Which shear strain between [11-20] and [1-100] puts the minimum optical phonon frequency of InP (wurtzite) at 67.7 cm⁻¹, within 0.4 cm⁻¹? Calculations with Vashishta in LAMMPS settle it. Runs are only available at 0, +2.25, +4.5 and +6.75 %.

First run at +2.25 %, result 71.7 cm⁻¹.

Too high, but one run can't show which way to move. A second run at +4.5 %: 68.8 cm⁻¹.

Correct direction, too small a step. Next run at +6.75 %: 67.7 cm⁻¹.

That meets the target of 67.7 cm⁻¹ within the tolerance, so no further runs are needed.